**Which thickness of a film with (11-20) faces gives GaAlN2 (P3m1) the wanted electron affinity**

At what thickness of a film with (11-20) faces does the electron affinity of GaAlN2 (P3m1) come to 3.61 eV within 0.02 eV? I determined this with HSE06@PBE calculations in GPAW. The crystal structures were relaxed beforehand with PBE, not with the method used here. The available runs cover 4.8, 6.3, 7.9 and 9.5 Å and nothing in between.

The first run, at 7.9 Å, gives 3.30 eV.

The value is too low. With a single run I cannot tell the direction, so I make a second run at 4.8 Å, which gives 3.61 eV. That is close enough, so no further runs were needed.